We determine, with Tersoff calculations in LAMMPS, the pressure that brings the volume per atom of GaAs (zinc blende) to 22.1 Å³ within 0.1 Å³. Calculations are available only at 0, 1.5, 3 and 6 GPa.

We start at 0 GPa, which gives 22.6 Å³. The value so far is too high. Since pressure lowers the volume per atom, the next setting is 3 GPa, which gives 21.7 Å³. Drawing a straight line through the last two results gives about 1.7 GPa for the target. We use 1.5 GPa, the nearest available setting, and obtain 22.1 Å³. The result lies within the tolerance, so the search stops here.